I wanted to know at which pressure the mean nearest-neighbour distance of Ag4TeSe (Pc) would come to 2.7557 Å, within 0.0004 Å. This was worked out with r2SCAN calculations in VASP. Because runs were possible at 0, 0.5, 1 and 1.5 GPa only, the search was restricted to this set of settings.

A first run was made at 0 GPa. It gave 2.7605 Å.

At this point the value was too high. From physics, pressure usually brings the atoms closer together. Following this, 1 GPa was run next and gave 2.7557 Å. This was within the tolerance of the target, so the search ended.